The aim is to find the biaxial strain in the (001) plane that gives MgZnS2 (Cm) a volume per atom of 21.28 Å³, to within 0.05 Å³. Runs with PBE in VASP settle the question. Runs are available only at the following settings: -1.2, 0, +1.2 and +2.4 %.

The first calculation is done at 0 % and comes out at 21.62 Å³.

So far the result is too high. It is known that stretching a crystal usually gives it more volume, which points the search toward -1.2 %. That run gives 21.30 Å³.

That is within the tolerance, so the search ends here.